# Searching crystals that contain zinc for a given Young's modulus

The task is to pick, from 12 crystals that contain zinc, a crystal whose Young's modulus is 95.56 GPa, within 7.00 GPa. The Young's modulus is computed with MACE-MPA-0 in MACE, one candidate after another.

From earlier calculations, the mean nearest-neighbour distance of each candidate is already known:

```
candidate    structure  mean nearest-neighbour distance (Å)
Zn3Se2S          I-4m2                                 2.43
ZnSiO3             R32                                 1.85
Zn2Hg2SeS3        P3m1                                 2.47
Zn2Al3InO8        R-3m                                 1.97
ZnCu2PbTe4        Aem2                                 2.65
ZnBeSi2As4       I-42m                                 2.32
LiZnFe2As2        P4mm                                 2.44
Mg4ZnO5         I4/mmm                                 2.12
ZnCd4O5         I4/mmm                                 2.26
ZnBi2O6         Pmn2_1                                 2.12
Zn2CdHg3Te6         Cm                                 2.77
ZnBeO2          Pmn2_1                                 1.73
```

For crystals that contain zinc, earlier results show that those with a larger mean nearest-neighbour distance mostly have a lower Young's modulus. That helps decide which candidate to try next.

Starting with Zn3Se2S, the calculated Young's modulus is 72.83 GPa. The value is below the target. A crystal with a smaller mean nearest-neighbour distance is needed, so I took ZnBeSi2As4 (mean nearest-neighbour distance of 2.32 Å), and it gives 95.75 GPa. With this result the crystal counts as a match for 95.56 GPa, and no further candidates need to be checked.